We wish to determine the biaxial strain in the (001) plane that brings the band gap of SiGeO4 (Cmmm) to 5.433 eV, to within 0.040 eV. The calculations are made in GPAW with PBE0@PBE. The crystal structures used here had previously been relaxed with PBEsol. It should be kept in mind that runs are possible at -3, -1.5, 0, +1.5 and +3 % and at no other settings.

At +1.5 %, the calculated value is 5.608 eV.

This is too high. Since a single run does not tell us in which direction to go, we make a second run at +3 %, which gives 5.436 eV.

The value agrees with the target of 5.433 eV within the tolerance, which concludes the search after two runs.